We have been determining, by calculation with PBEsol in GPAW, which pressure gives TaNb2P3 (I4/mmm) a mean nearest-neighbour distance of 2.4803 Å to within 0.0010 Å. Our runs are restricted to 0, 4, 8 and 12 GPa, which means any answer must come from among these points.

Our starting point was 12 GPa, where the calculation gave 2.4501 Å. Since pressure usually brings the atoms closer together, and the value found so far was too low, the search shifted to 4 GPa, where the result was 2.4710 Å. The last two runs, joined by a straight line, point to about 0.4 GPa. At 0 GPa, the nearest setting we could use, the calculation gave 2.4799 Å. That is close enough to the target of 2.4803 Å, and no further runs were needed.